The aim is to find the share of Se replaced by S at which AlAgSe2 (I-42d) has a mean nearest-neighbour distance of 2.321 Å to within 0.006 Å, using PET-OMAD-S in UPET 0.3.1. Only 0, 25, 50, 75 and 100 % can be used as settings for the runs.

Starting at 75 %, we obtain 2.340 Å. Too high, but a single run gives no direction, so we added a run at 100 %. It gives 2.325 Å. That is within the tolerance of the target, so the search stops here.